We search 10 crystals of space group P4_2/mnm for a crystal with a minimum direct gap of 1.015 eV, accepting deviations up to 0.200 eV. Each candidate is calculated separately with r2SCAN in VASP 6.6.1. The starting point is the formation energy of the candidates, taken from earlier calculations and given in the following table.

```
candidate  formation energy (eV/atom)
SiC                           -0.2774
In3Os                         -0.0792
BeO                           -2.9977
Li2TiF6                       -3.5355
Tl3Ru                          0.1643
ZrO2                          -3.7410
In3Ru                         -0.2371
ZnO                           -1.6277
BeS                           -1.1687
AlAs                          -0.5598
```

For crystals of space group P4_2/mnm, earlier results indicate that a higher formation energy mostly comes with a smaller minimum direct gap, so the next candidate is picked accordingly. The search starts with BeO, whose minimum direct gap is calculated to be 8.078 eV. Because the last result is too high, we move to Tl3Ru, whose formation energy of 0.1643 eV/atom is higher. The calculation yields 0.431 eV. The straight line through the last two results hits the target near -0.0772 eV/atom in formation energy. Of the crystals left, In3Os is nearest, with -0.0792 eV/atom. It comes out at 0.878 eV. This lies within the tolerance around the target of 1.015 eV, so this crystal is the one sought, found after three runs.